Searching crystals of space group I4/mmm that contain silicon for a chosen volume per atom

The search covers 8 crystals of space group I4/mmm that contain silicon, looking for one with a volume per atom of 14.76 Å³, within 0.20 Å³. Each candidate is calculated separately with rSCAN in VASP 6.6.1. We already have the mean atomic mass of each crystal, as listed here.

```
candidate  mean atomic mass (u)
YNi2Si2                    52.5
LuPd2Si2                   88.8
LaNi2Si2                   62.5
NdAu2Si2                  118.9
HfNi2Si2                   70.4
WSi2                       80.0
HfCo2Si2                   70.5
SrPd2Si2                   71.3
```

The search is guided by earlier results for crystals of space group I4/mmm that contain silicon, in which a higher mean atomic mass usually came with a larger volume per atom.

First up is LaNi2Si2, which gives 16.20 Å³. The value is above the target, so the next choice is YNi2Si2, with a lower mean atomic mass of 52.5 u, and it gives 14.75 Å³. This is the crystal the search was looking for, found after two runs.